Which pressure brings the mean nearest-neighbour distance of RhRu (C2) to a set value?

For RhRu (C2), find the pressure that gives a mean nearest-neighbour distance of 2.5862 Å, to within 0.0020 Å. You compute each setting with AM05 in VASP 6.6.1. Only the settings 0, 4, 8, 12 and 16 GPa are available for runs.

The first run, at 4 GPa, gives 2.6128 Å. The current value is too high. From physics we know that pressure usually brings the atoms closer together, so 12 GPa is the sensible next choice. It yields 2.5945 Å. Drawing a straight line through the last two results puts the target near 15.6 GPa. The run at 16 GPa, the nearest setting, gives 2.5862 Å. This lies within the tolerance, so the search stops.